To find which of 10 vanadium-doped crystals that contain silicon has a substitution energy of -0.32 eV within 0.04 eV, I calculated the substitution energy for one candidate at a time with PET-MAD-S 1.6 in UPET 0.3.1. Earlier calculations give the following changes in volume per atom for the candidates:

```
candidate   crystal structure                                                            defect  change in volume (%)
WSi4C5                    R3m                                         V-doped, cell of 40 atoms                -0.277
WSi2                   I4/mmm  V-doped, +2% biaxial strain in the (001) plane, cell of 27 atoms                -0.492
W2MoSi6                  C222                                         V-doped, cell of 36 atoms                -0.535
TaSiGe                 P3_212                                         V-doped, cell of 27 atoms                -1.081
W2Si3Ge                  Cmmm                                         V-doped, cell of 24 atoms                -0.885
TaSiC2                   P3m1                                         V-doped, cell of 36 atoms                 0.307
HfTi2TaSi8                 Pm                                         V-doped, cell of 24 atoms                -1.094
W2MoSi4Ge2               Fmm2                                         V-doped, cell of 27 atoms                -0.736
TiSiC2                   P3m1                                         V-doped, cell of 36 atoms                -0.765
WSiGe                    I4mm                                         V-doped, cell of 27 atoms                -0.596
```

Earlier results for vanadium-doped crystals that contain silicon show that those with a larger change in volume per atom mostly have a lower substitution energy. That is a useful guide when choosing the next candidate.

The first candidate is V-doped TiSiC2, and its substitution energy comes out at 0.61 eV.

The result is above the target, so I moved to a crystal with a larger change in volume per atom, namely V-doped WSi4C5 (-0.277 %). That gives -1.05 eV.

The linear estimate through the last two runs is a change in volume per atom near -0.492 %. The best match left is V-doped WSi2, with -0.492 %, giving -0.31 eV.

So this crystal is the one, found after three runs.